Computational screening of crystals of space group P6_3/mmc by mean nearest-neighbour distance

We seek, among 12 crystals of space group P6_3/mmc, a crystal whose mean nearest-neighbour distance equals 2.04 Å to within 0.03 Å. Each candidate is computed in turn with AM05 in SIESTA.

Each candidate's mean atomic mass, available beforehand, is tabulated below.

| candidate | mean atomic mass (u) |
|---|---|
| Pd | 106 |
| ScN | 29 |
| VMoN2 | 44 |
| MgO | 20 |
| LaN | 76 |
| WMoN2 | 77 |
| ScRu2 | 82 |
| ScAuO2 | 68 |
| Sc2In | 68 |
| CuScO2 | 35 |
| AlMoN2 | 38 |
| ZrRu2 | 98 |

The choice of candidates relies on a trend from earlier results for crystals of space group P6_3/mmc: a higher mean atomic mass mostly goes with a larger mean nearest-neighbour distance. First in line is WMoN2, with a mean nearest-neighbour distance of 2.15 Å. A lower mean atomic mass is needed, and Sc2In (68 u) is calculated next, returning 2.97 Å. For Sc2In, the value departs from the target despite the guidance from mean atomic mass. Other factors evidently matter, and the search goes on. Since the value is too high, MgO is tried next, having a lower mean atomic mass of 20 u. It yields 2.04 Å. Matching the target of 2.04 Å, this crystal is the one sought, found after three runs.